**Ga2TeS (R-3m): strain normal to the plane against biaxial strain in the (10-10) plane**

The workflow varies the biaxial strain in the (10-10) plane for Ga2TeS (R-3m). It stops when the calculated strain normal to the plane is within 0.2 % of -0.5 %. All runs use r2SCAN in VASP. The available settings are limited to -1, -0.5, +0.5 and +1 %.

At -1 %, the first run gives 2.7 %. The current value is too high. It is known that a crystal that is stretched in a plane usually gets thinner across it. The search therefore moves to +0.5 %, which gives -0.5 %. This value lies within the tolerance. The search is complete after two runs.